The task: among 9 crystals of space group P4mm, find one with a volume per atom of 13.1 Å³, give or take 0.8 Å³. Each candidate is calculated separately with PBE, using the unnamed plane-wave code.

The table below gives the mean atomic mass of each candidate, which is known beforehand.

```
candidate,mean atomic mass (u)
Y2SiSe,71
Ni2Si,48
Mn2Al2Cu,45
AsTe2,110
Zr3W4Se,136
PtTeSe3,112
Cd2SbO2,76
La3RuN4,72
NbIn2P3,69
```

For crystals of space group P4mm, earlier results show the mean atomic mass and the volume per atom mostly rising together, so a higher mean atomic mass suggests a larger volume per atom. That guides our choice. First up is La3RuN4, with a result of 21.8 Å³. Since the result exceeds the target, the next candidate has a lower mean atomic mass. This is Ni2Si (48 u), which gives 12.1 Å³. Being below the target, the result points to a higher mean atomic mass. For NbIn2P3 (mean atomic mass 69 u), the calculation gave 20.3 Å³. The search ends without finding a suitable crystal. By our rule and the values computed so far, the mean atomic mass should lie between 48 u and 69 u, yet none of the remaining candidates falls there. The closest result was for Ni2Si, which gave 12.1 Å³.